We look for the shear strain between [11-20] and [0001] at which Y2O3 (P-3m1) has a minimum direct gap of 4.683 eV. A deviation of up to 0.002 eV is accepted. The calculations use PBE in Elk 10.4.9. The geometries come from an earlier relaxation with PBEsol, a separate method. We can run calculations at the following settings only: 0, +1.5, +3 and +4.5 %.

A first calculation at 0 % yields 4.690 eV.
With the starting setting at the edge of what is available and its result above the target, the search can only proceed in one direction. It moves to +1.5 %, where the calculation returns 4.679 eV.
No available setting meets the target. The results for 0 % and +1.5 % lie on either side of 4.683 eV. Both miss the tolerance. The closest is +1.5 %, which gives 4.679 eV. Straight-line interpolation puts the target at about +1.0 %.